The task is to find, among 12 crystals of space group P1 that contain nitrogen, one whose band gap is 2.743 eV to within 0.100 eV. Each candidate is calculated in turn with PBE in VASP. The structures used here had already been relaxed with another method, PBEsol.

Here are the candidates together with their known mean atomic mass.

```
candidate     mean atomic mass (u)
ZrHf2Sn3N8                   65.46
ZrHf2Ge3N8                   55.58
ZrHf2Si3N8                   46.04
Ti2SiGeN4O2                  28.45
Al3GaIn2N6                   38.70
In8SbAs4PN2                  87.44
Si3GeN4O2                    24.49
YSc2AlN4                     32.73
SiGe3N4O2                    33.40
Mg4Si2GeSnN8                 28.55
AlGa3In2N6                   45.82
Si2GeN4                      26.40
```

We can use what is known about crystals of space group P1 that contain nitrogen. In earlier results, those with a higher mean atomic mass mostly had a smaller band gap, and we choose the next candidate accordingly. For ZrHf2Ge3N8, our first candidate, the calculation gives 2.252 eV. The result is below the target, so the next candidate should have a lower mean atomic mass. We take ZrHf2Si3N8, whose mean atomic mass is 46.04 u, and get 2.689 eV. At 2.689 eV, ZrHf2Si3N8 meets the target of 2.743 eV, and the search ends after two runs.